At which share of Ga replaced by Al does the formation energy of Ga5InN6 (Cm) come to −0.9075 eV/atom, within 0.0200 eV/atom? This question is answered here with PBE+D3(BJ) calculations in CP2K 2026.2. Only the settings 40, 60, 80 and 100 % were available for the runs.

The first run, at 40 %, gives −0.7663 eV/atom. Run one used an end setting and came out too high. That leaves settings on one side only. Next is 80 %, which gives −1.0720 eV/atom.

According to a straight line through the last two points, the target lies at about 58 %. The nearest setting that can be used is 60 %, which gives −0.9123 eV/atom. This value is sufficiently close to the target, and so no further runs were needed.